Our target is a minimum direct gap of 1.10 eV, within 0.07 eV, among 8 crystals that contain palladium. The minimum direct gap is calculated one crystal at a time with GLLB-SC in GPAW. For the structures, we relied on a prior relaxation with PBE. Here are the candidates with their known mean atomic mass:

```
candidate           mean atomic mass (u)
Hf2PdPtSiGe (Pmm2)                 126.5
CaPdBr6 (R-3)                       78.2
K2PdC2 (P-3m1)                      41.7
K2PdCl6 (Fm-3m)                     44.1
Cs2PdI2F4 (C2/m)                    78.0
Li2PdO2 (Immm)                      30.5
Ti2PdPtSiGe (Pmm2)                  83.0
Rb2Pd3Te4 (Fddd)                   111.2
```

Earlier results for crystals that contain palladium show that those with a higher mean atomic mass mostly have a smaller minimum direct gap. We use this to guide the choice.

We begin with Cs2PdI2F4, which gives 1.66 eV. That is too high, so next we take a crystal with a higher mean atomic mass: Rb2Pd3Te4, whose mean atomic mass is 111.2 u. It gives 1.07 eV. This is the crystal we were looking for, found after two runs.